# How to tune the maximum gap near the Fermi level of TiSiO4 (Cmmm) through the share of O replaced by F

Our goal is a maximum gap near the Fermi level of 1.26 eV for TiSiO4 (Cmmm), within 0.05 eV, and the setting we can change is the share of O replaced by F. We find it by running PBE calculations in SIESTA. It helps to know from the start that runs are possible only at 0, 6.25, 12.5 and 25 % and at no setting in between.

The first run, at 25 %, gives 2.10 eV.
With 6.25 %, the next run gives 1.27 eV. We chose this setting because the first run, made at one end of the range, gave a value that was too high, which leaves only the settings on one side.
Because this is within the tolerance, the search is finished after two runs.